Pressure and the volume per atom of Al2Ge2Te5 (P-3m1)

At which pressure does the volume per atom of Al2Ge2Te5 (P-3m1) reach 25.896 Å³, within 0.100 Å³? rev-vdW-DF2 calculations in Quantum ESPRESSO 7.5 answer this. Calculations are available only at 0, 1, 2 and 4 GPa.

Starting at 4 GPa, the run gives 25.011 Å³. The last result is too low. As pressure lowers the volume per atom, the next candidate is 1 GPa, whose run gives 26.452 Å³.

The last two results, joined by a straight line, point to about 2.2 GPa. At 2 GPa, the nearest setting, the result is 25.907 Å³. The result lies within the tolerance, and the search stops here.